The in-plane stress of ScAs (rock salt) is to reach -5.6 GPa, within 0.5 GPa, by choice of the biaxial strain in the (001) plane. Runs use MACE-MPA-0 in MACE 0.3.16. Runs are possible only at the following settings: -2.4, -1.2, +1.2 and +2.4 %.

Starting at +1.2 % gives 2.3 GPa. So far the result is too high, and because more stretching needs more tensile stress, the search moves to -1.2 %: -2.7 GPa. By a straight line through the last two runs, the target lies near -2.6 %. At -2.4 %, the nearest available setting, the result is -5.9 GPa. Result at -2.4 %: -5.9 GPa. This meets the target of -5.6 GPa.